Which of 11 films that contain hafnium has a work function of 3.068 eV, within 0.040 eV? The work function is calculated for one candidate at a time with PBEsol in Quantum ESPRESSO 7.5. Earlier calculations give the mean nearest-neighbour distance of each candidate:

| candidate | crystal structure | film | mean nearest-neighbour distance (Å) |
|---|---|---|---|
| HfTi2N3(001) | Immm | 9.2 Å | 2.0839 |
| HfMoCN(11-20) | P3m1 | 8.9 Å | 2.1031 |
| HfTi2CN2(110) | I4/mmm | 8.8 Å | 2.0691 |
| Hf5NbN6(100) | C2/m | 14.2 Å | 2.1807 |
| HfPtGe(110) | half-Heusler | 8.6 Å | 2.5822 |
| HfTiGe2(010) | Amm2 | 3.8 Å | 2.6569 |
| HfPdSi(001) | Pnma | 7.5 Å | 2.5499 |
| ZrHf2CN(11-20) | R3m | 9.7 Å | 2.1493 |
| SrHfB2C2(11-20) | P-3m1 | 7.4 Å | 1.9631 |
| HfC(001) | rock salt | 9.2 Å | 2.2562 |
| Hf2Au(001) | I4/mmm | 5.8 Å | 2.8915 |

Earlier results for films that contain hafnium show that those with a larger mean nearest-neighbour distance mostly have a larger work function. This guides the choice. For HfC(001), the first candidate, the work function comes out as 4.021 eV. This is too high, so the next candidate has a smaller mean nearest-neighbour distance: SrHfB2C2(11-20), with 1.9631 Å. It gives 2.623 eV. A linear estimate from the last two results gives a mean nearest-neighbour distance of about 2.0564 Å. The closest remaining candidate is HfTi2CN2(110) (2.0691 Å), which yields 3.087 eV. It matches the target of 3.068 eV. Search complete after three runs.